At what share of Si replaced by Ge does SiO2 (P6_3/mmc) attain a band gap of 7.442 eV, to within 0.100 eV? Calculations with PBEsol0 in the unnamed plane-wave code are used to answer this. The geometries were taken from an earlier relaxation with PBEsol. Within this study, a crystal can be evaluated at 0, 25, 50, 75 and 100 % only.

A first calculation is made at 100 % and returns 5.596 eV.

The initial calculation was made at an extreme setting and produced a value below the target. This leaves only settings on one side, and the search proceeds to 75 %, for which the result is 6.177 eV.

A straight line through the last two results reaches the target at about 21 %. The nearest available setting, 25 %, gives 7.395 eV.

The target of 7.442 eV is thereby met within the tolerance, and the search stops here.